Question: which of 9 sheets that contain copper has an electron affinity of 3.56 eV, within 0.10 eV? The electron affinity is calculated for one candidate at a time with HSE06 in VASP 6.6.1. Before these calculations, each structure was relaxed with PBE.

Earlier calculations give the following band gap for the candidates.

```
candidate   band gap (eV)
GaCuBr4              1.74
CuAuO4F2             2.14
CuBr                 3.17
CuTe2Cl              1.82
CuI                  3.44
CuAuCl2O4            1.83
CuAuBr2O4            1.56
Cu2ReBr6             1.93
Cu2Te4BrCl           1.81
```

Earlier results for sheets that contain copper show that a larger band gap mostly goes with a smaller electron affinity. This guides the choice of the next candidate.

First run on CuI: 2.28 eV.

Since the value is below the target, CuAuO4F2 follows, with its smaller band gap of 2.14 eV. It gives 5.92 eV.

The last two results, joined by a straight line, place the target near a band gap of 2.98 eV. Of the remaining candidates, CuBr (3.17 eV) is closest. Result 3.23 eV.

End of search, three runs in total. By the results and the rule used to choose candidates, the band gap sought lies between 2.14 eV and 3.17 eV. No untried candidate has a band gap in this window. Closest: CuBr, with 3.23 eV.